# Which of the crystals that contain silicon meets the density requirement

Goal: pick, from 9 crystals that contain silicon, a crystal with a density of 6.56 g/cm³ within 0.10 g/cm³. The density comes from PET-OMAD-S+D3(BJ) runs in UPET, one candidate at a time.

Below, the table shows the mean atomic mass already available for all candidates.

```
candidate      structure  mean atomic mass (u)
MgZnSi2S6             P1                    34
TiSi3C4              R3m                    23
Si5GeN8              I-4                    23
HfTiSi4C6           P3m1                    34
Si2GeO6             C222                    25
HfSi2Ge4SnO16       C2/m                    37
SiC             P6_3/mmc                    20
SnSiO4                P2                    35
SiO2                Pccn                    20
```

Earlier results for crystals that contain silicon show that a higher mean atomic mass mostly goes with a higher density. This guides the choice of the next candidate.

First, TiSi3C4 yields 3.47 g/cm³.

The result falls short of the target. We move to a higher mean atomic mass and take HfSi2Ge4SnO16 (37 u), which yields 6.50 g/cm³.

This crystal satisfies the target of 6.56 g/cm³ within the tolerance, and the search closes after two runs.